## Finding the right density of states near the Fermi level among crystals that contain vanadium

The goal was to find, among 9 crystals that contain vanadium, a crystal with a density of states near the Fermi level of 0.735 states/eV per atom, give or take 0.030 states/eV per atom. Candidates were calculated one by one with PBEsol in GPAW. For each candidate, the volume per atom was known from previous calculations. These values are collected in the following table.

\begin{tabular}{lrr}
\hline
candidate & structure & volume per atom (Å³) \\
\hline
VW2 & I4/mmm & 14.73 \\
HfVO4 & R-3m & 9.74 \\
VPt3 & Cu3Au type & 14.52 \\
V2SnPbO6 & Fm-3m & 11.36 \\
TiVGe & P-62m & 14.85 \\
ZrVSnC & P3m1 & 18.73 \\
HfNbV2N4 & P-6m2 & 9.70 \\
TiVC2 & P4/mmm & 9.34 \\
VSe2 & rutile & 19.65 \\
\hline
\end{tabular}

For crystals that contain vanadium, earlier results suggested that a larger volume per atom usually meant a higher density of states near the Fermi level, so the search followed that lead.

The search began with ZrVSnC, which gave 1.155 states/eV per atom.

Since the value was above the target, VW2 was tried next, with a smaller volume per atom of 14.73 Å³. The result was 0.440 states/eV per atom.

Too low, and the search moved to a larger volume per atom, choosing TiVGe (14.85 Å³), which gave 0.866 states/eV per atom.

The search ended without a match. Judging by the results so far and the rule that had guided the search, the crystal we wanted should have had a volume per atom between 14.73 Å³ and 14.85 Å³, yet none of the untried candidates fell in that range. The closest result, after three runs, was that of TiVGe, at 0.866 states/eV per atom.